For 9 crystals with the cubic perovskite structure, the task is to find one whose minimum direct gap equals 7.392 eV within 0.300 eV, by calculating the minimum direct gap of single candidates in FLEUR MaX-R8.1 with WC. The geometries were taken from an earlier relaxation with r2SCAN. Known values of the mean atomic mass for all candidates are given in the following table.

| candidate | mean atomic mass (u) |
|---|---|
| SrGeO3 | 41.6 |
| RbMgF3 | 33.4 |
| BaZrS3 | 64.9 |
| TlPbI3 | 158.5 |
| HfGeO3 | 59.8 |
| KMgF3 | 24.1 |
| BaTiO3 | 46.6 |
| CsGeI3 | 117.2 |
| CsMgF3 | 42.8 |

In earlier results for crystals with the cubic perovskite structure, the mean atomic mass and the minimum direct gap mostly move in opposite directions: a higher mean atomic mass goes with a smaller minimum direct gap. This trend is used in selecting the next candidate.

A first calculation for HfGeO3 gave a minimum direct gap of 1.805 eV. To bring the value up, the next pick had a lower mean atomic mass. It was KMgF3, whose mean atomic mass was 24.1 u, and the result was 7.589 eV. This is within the tolerance of the target, so this crystal is the one sought, and the search was ended after two runs.